# Crystals of space group Ama2 screened for a target minimum direct gap

A crystal with a minimum direct gap of 6.324 eV (tolerance 0.100 eV) is sought among 9 crystals of space group Ama2. Each candidate is calculated in turn, using r2SCAN in VASP 6.6.1.

The formation energy of each candidate, taken from earlier calculations, is listed below.

```
candidate	formation energy (eV/atom)
SiO2	-3.051
SiGe	0.014
ZnAg2SnS4	-0.471
Ag2GePbSe4	-0.351
MgAg2SnS4	-0.657
Ag2GePbTe4	-0.167
LiHS	-0.893
Ag2GePbO4	-1.057
Ag2GePbS4	-0.415
```

In earlier results for crystals of space group Ama2, the minimum direct gap is mostly smaller where the formation energy is higher. This was taken as a guide for the search among crystals of space group Ama2.

For Ag2GePbSe4, taken first, the minimum direct gap is found to be 1.399 eV.

Below target, hence a candidate with a lower formation energy: SiO2 (formation energy -3.051 eV/atom) gives 6.385 eV.

This matches the target within the tolerance, and the search ends with this crystal.